### Finding the strain along [11-20] under uniaxial stress that gives LiNbO2 (P6_3/mmc) a chosen band gap

For LiNbO2 (P6_3/mmc), a band gap of 1.60 eV is targeted, with a tolerance of 0.01 eV. The strain along [11-20] under uniaxial stress is varied, and each setting is calculated with PBEsol in the unnamed code. Only the settings -3, -2, -1 and 0 % are accessible in the calculations.

The search begins at -3 %, which gives 1.49 eV. The first run was made at an extreme setting. Its result was too low. This left only the settings on one side as candidates. The next choice was -1 %, which gave 1.60 eV. This result lies within the tolerance, so the search ends here.